Mean nearest-neighbour distance of TiO2 (P6_3/mmc) as a function of share of Ti replaced by Sn

Calculations with PBEsol in Quantum ESPRESSO are used to find a suitable share of Ti replaced by Sn for TiO2 (P6_3/mmc). The target is a mean nearest-neighbour distance of 1.818 Å. The tolerance is 0.005 Å. The available settings are limited to 0, 25, 50, 75 and 100 %.

At 100 %, the first run gives 1.915 Å. The first run used the setting at one end of the range, and its value is too high. Only settings on one side of it remain. The next run uses 75 %. It gives 1.863 Å. A straight line through the last two runs reaches the target at about 53 %. The nearest available setting is 50 %. The run at 50 % gives 1.818 Å. This meets the tolerance. The workflow ends the search.